Which of the 11 crystals of space group Cm reaches a mean nearest-neighbour distance of 2.490 Å, within 0.020 Å? To answer this, PBEsol calculations in the unnamed plane-wave code are run for one candidate at a time.

Already known for all candidates, the mean atomic mass is listed below.

```
candidate    mean atomic mass (u)
MgZn4S2O3                      40
Ga3InSbAs3                     84
Ga6As5P                        69
Ge11C3                         60
Fe3Co2Ni2                      58
Ta3Nb4VC8                      66
Y2Al3SiSn                      58
MgZn2Te2Se                     82
AlB2SbAsP                      46
HfTi2Nb3CN5                    53
TiNb2WS8                       56
```

In earlier results for crystals of space group Cm, the mean nearest-neighbour distance is mostly larger where the mean atomic mass is higher. This is used to choose the next candidate.

For TiNb2WS8, the first candidate, the mean nearest-neighbour distance comes out as 2.320 Å. Too low. Next comes Ta3Nb4VC8, whose mean atomic mass is higher, at 66 u, and its result is 2.197 Å. Against the rule of thumb, Ta3Nb4VC8 takes the result further from the target. The mean atomic mass alone does not decide, and the search goes on. With the result too low, Ga3InSbAs3 is chosen for its higher mean atomic mass of 84 u. It yields 2.497 Å. This crystal is the one the search was looking for, found after three runs.